**A worked example: setting the band gap of BP (wurtzite) through the share of P replaced by As**

We wish to determine the share of P replaced by As that brings the band gap of BP (wurtzite) to 1.321 eV, to within 0.007 eV. The calculations are made in the unnamed code with r2SCAN. It should be kept in mind that runs are possible at 0, 25, 50, 75 and 100 % and at no other settings.

We begin at 75 % and obtain 1.244 eV. We are below the target, and from one result we cannot yet tell the direction. We therefore calculate at 25 % as well, with the result 1.217 eV. That step moved away from the target. The next run is therefore on the other side, at 100 %, and gives 1.325 eV. This is within the tolerance of the target, so the search ends here after three runs. If we interpolate between the results, we find that exactly 1.321 eV would be obtained at approximately 98.8 %.